To find which of 10 crystals that contain lanthanum comes within 0.09 μB of a maximum instantaneous d-shell moment of 1.41 μB, I ran PBEsol+DMFT in w2dynamics 1.1.5 on the bands of Quantum ESPRESSO 7.5 for one candidate at a time. Structure relaxation was done earlier, with PBEsol. The DMFT results are for the paramagnetic state at 600 K.

Earlier calculations already give the maximum lasting d-shell moment of every candidate. They are listed below.

| candidate | structure | max. lasting moment of a d shell (μB) |
|---|---|---|
| La2MnCdO6 | R-3 | 2.96 |
| La2MnZnO6 | R-3 | 2.95 |
| La2MgMnO6 | R-3 | 2.91 |
| La2MnNiO6 | R-3 | 2.96 |
| LaTiAl2O6 | P-3m1 | 0.99 |
| Ba2LaRuO6 | R-3 | 2.40 |
| La2CuO4 | I4/mmm | 0.17 |
| LaCuO3 | cubic perovskite | 0.09 |
| LaMnPO | P4/nmm | 1.45 |
| La2MnCoO6 | R-3 | 2.97 |

Among crystals that contain lanthanum, a larger maximum lasting d-shell moment has mostly gone with a larger maximum instantaneous d-shell moment in earlier results. That guided the choice here.

The first candidate is Ba2LaRuO6, with a maximum instantaneous d-shell moment of 2.71 μB.

Too high. I moved to a smaller maximum lasting d-shell moment with LaTiAl2O6 (0.99 μB), which gives 1.31 μB.

That is too low, so the next candidate has a larger maximum lasting d-shell moment: LaMnPO, at 1.45 μB. It gives 2.36 μB.

The search is done and did not find the crystal. Judging from the rule and the three runs made, it should have a maximum lasting d-shell moment between 0.99 μB and 1.45 μB, and none of the candidates not yet tried lies between those values. Of what was computed, LaTiAl2O6 came closest at 1.31 μB.